For CoPd3Si3Ge (Pm), the pressure is varied until the lattice parameter a comes to 5.5523 Å within 0.0030 Å. Method: PBE, program: VASP 6.6.1. Runs are possible only at the following settings: 0, 2, 4 and 8 GPa.

The first run is made at 0 GPa. Result: 5.6109 Å. Because pressure usually shortens the lattice parameters, and the value obtained so far is too high, the search was moved to 4 GPa. This run gave 5.5783 Å. The last two runs, joined by a straight line, put the target near 7.2 GPa. At 8 GPa, the nearest available setting, 5.5513 Å is obtained. This falls within the tolerance, so no further settings were tried.